For ZnCdTeSe (R3m), the minimum direct gap should reach 1.584 eV, within 0.030 eV. The task is to find the thickness of a film with (11-20) faces at which this happens. Each run is a revPBE+D3 calculation in SIESTA 5.4.2. These calculations start from structures that had already been relaxed with PBE. Results can be computed for 6.6, 10.9, 15.3 and 19.7 Å, but not for any other setting.

The first calculation is at 19.7 Å. The result is 1.267 eV. The first result, taken at the outermost setting, was under the target. The search can only move one way from there, so 15.3 Å followed, giving 1.389 eV. The result is closer to the target, but not close enough. I continued in the same direction to 6.6 Å. There the result is 1.788 eV. The runs at 6.6 Å and 15.3 Å enclose the target. The setting 10.9 Å lies between them. There the result is 1.570 eV. This result is within the tolerance of the target. The search ends here.